Determination of the share of S replaced by Se at which Na2S (antifluorite) attains a given density

Calculations with PBEsol in VASP 6.6.1 are used to determine the share of S replaced by Se at which the density of Na2S (antifluorite) equals 2.322 g/cm³, within 0.040 g/cm³. Calculations can be carried out at the following settings only: 0, 25, 50, 75 and 100 %.

A first run is made at 25 %, and a value of 2.113 g/cm³ is obtained. A value below the target is obtained, and a second point is needed to see the trend. At 75 %, the result is 2.507 g/cm³. A straight line through the last two runs reaches the target at about 52 %. The nearest available setting is 50 %, which gives 2.317 g/cm³. This is within the tolerance, and the search is ended.